## Search among crystals that contain aluminium for a given transverse speed of sound

The question is which of 10 crystals that contain aluminium has a transverse speed of sound of 3.40 km/s, within 0.04 km/s. The transverse speed of sound is calculated with GFN1-xTB in tblite, one candidate after the other.

Earlier calculations provide the volume per atom for all candidates, as listed here.

```
candidate           volume per atom (Å³)
Al2Ga2InP5 (Imm2)                   22.6
Al4AsP3 (P-4m2)                     21.5
Al2GaAs3 (I-4m2)                    22.4
AlInP2 (Cm)                         23.7
Al3Ga2As5 (R3m)                     22.6
AlGa2P3 (P3m1)                      22.1
Al2InAsP2 (Imm2)                    23.1
Al2Ga3InAs6 (C222)                  23.3
Al5InP6 (Pmm2)                      22.3
AlGa3In2P6 (P3m1)                   23.2
```

The search relies on a rule for crystals that contain aluminium. From earlier results, those with a larger volume per atom mostly show a lower transverse speed of sound.

Candidate 1 is Al4AsP3, with a result of 3.63 km/s.

Above the target, so we move to a larger volume per atom. AlGa2P3 has 22.1 Å³ and gives 3.41 km/s.

The search is complete. This is the crystal it was looking for.